Setting the biaxial strain in the (0001) plane to match a wanted in-plane stress for AlBN2 (R3m)

This search looks for the biaxial strain in the (0001) plane that brings the in-plane stress of AlBN2 (R3m) to -8.5 GPa within 0.8 GPa, using SevenNet with SevenNet-0. The set of settings that can be run is fixed to -1.6, -0.8, +0.8 and +1.6 %.

Running at -0.8 % first, we obtain -4.3 GPa.

We know that more stretching needs more tensile stress. With the current value too high, the workflow steps to -1.6 % and obtains -9.0 GPa.

Since the value is within the tolerance, the workflow stops at this point.